**Ionisation energy of films with (11-20) faces and selection of a candidate**

A crystal with an ionisation energy of 5.29 eV, within a tolerance of 0.03 eV, is sought among 10 films with (11-20) faces. Calculations are performed one crystal at a time, with HSE06 in VASP 6.6.1. Prior to these calculations, the structures had been relaxed using PBEsol. For each candidate, the band gap has been obtained in earlier calculations. These values are listed here.

| candidate | crystal structure | film | band gap (eV) |
|---|---|---|---|
| AlInAsP(11-20) | P3m1 | 8.2 Å | 2.346 |
| AlGaPN(11-20) | P3m1 | 6.9 Å | 2.390 |
| Cd2AsBr(11-20) | P3m1 | 6.7 Å | 1.849 |
| AlIn2SbAs2(11-20) | P3m1 | 4.3 Å | 2.184 |
| Al2GaP3(11-20) | P3m1 | 7.7 Å | 2.035 |
| CdHgSeS(11-20) | – | 8 Å, Se at the surface | 2.225 |
| Mg2TeS(11-20) | P3m1 | 10.7 Å | 3.256 |
| GaInAs2(11-20) | R3m | 8.3 Å | 1.716 |
| GaTlAsP(11-20) | R3m | 6.2 Å | 0.954 |
| SiSnC(11-20) | P3m1 | 3.6 Å | 1.767 |

Earlier results for films with (11-20) faces show that those with a larger band gap mostly have a higher ionisation energy. This is used to guide the choice of candidates. A first calculation for AlInAsP(11-20) gave an ionisation energy of 5.89 eV. As the last result is too high, GaInAs2(11-20), with a smaller band gap (1.716 eV), was calculated next and gave 5.31 eV. With this result inside the tolerance, the search among the crystals was concluded after two runs.